On the strain along [010] under uniaxial stress required for a given volume per atom of Zr6CN5 (C2/m)

At which strain along [010] under uniaxial stress does the volume per atom of Zr6CN5 (C2/m) come to 12.12 Å³, within 0.01 Å³? Calculations with r2SCAN, carried out in VASP, are used to answer this. Only the settings -2, -1, 0, +1 and +2 % are available for the runs.

The first run, at 0 %, gives 12.25 Å³. With the value too high, the choice of the next setting follows from physics: stretching a crystal usually gives it more volume. The run at −1 % gives 12.18 Å³.

Taking the last two runs and assuming a straight line, the target is expected near −1.9 %. The nearest possible setting is −2 %, and it gives 12.12 Å³. This result is acceptable within the tolerance, which ends the search.